**Selection of crystals that contain tellurium by mean nearest-neighbour distance**

The question considered here is which of 10 crystals that contain tellurium has a mean nearest-neighbour distance of 1.960 Å, within 0.040 Å. The mean nearest-neighbour distance is calculated for one candidate at a time with r2SCAN in VASP.

Known in advance for all candidates is the mean atomic mass, as listed here:

<table>
<tr><th>candidate</th><th>structure</th><th>mean atomic mass (u)</th></tr>
<tr><td>Pb2TeSe</td><td>P3m1</td><td>155.24</td></tr>
<tr><td>Ba2WTeO8</td><td>I-4</td><td>59.51</td></tr>
<tr><td>ZnInAgTe3</td><td>Cm</td><td>111.81</td></tr>
<tr><td>ZnSn2Pb2Te5</td><td>P4mm</td><td>135.52</td></tr>
<tr><td>MgPb2Te2Se</td><td>I4/mmm</td><td>128.81</td></tr>
<tr><td>Hg2TeS</td><td>Cm</td><td>140.21</td></tr>
<tr><td>MgCd2TeS2</td><td>Cc</td><td>73.47</td></tr>
<tr><td>In3Ge2BiTe8</td><td>Pm</td><td>122.82</td></tr>
<tr><td>Pb4Te2SeS</td><td>Pm</td><td>149.38</td></tr>
<tr><td>SnTe2O6</td><td>Pa-3</td><td>52.21</td></tr>
</table>

For crystals that contain tellurium, previous results indicate that the mean nearest-neighbour distance is mostly larger where the mean atomic mass is higher. The choice of the next candidate is based on this trend.

The search begins with Pb2TeSe. Its mean nearest-neighbour distance is calculated to be 3.008 Å. Being too high, this result points to a crystal with a lower mean atomic mass. The choice falls on Ba2WTeO8 (59.51 u), which yields 1.965 Å. The search thus ends with this crystal, whose value matches the target of 1.960 Å within the tolerance.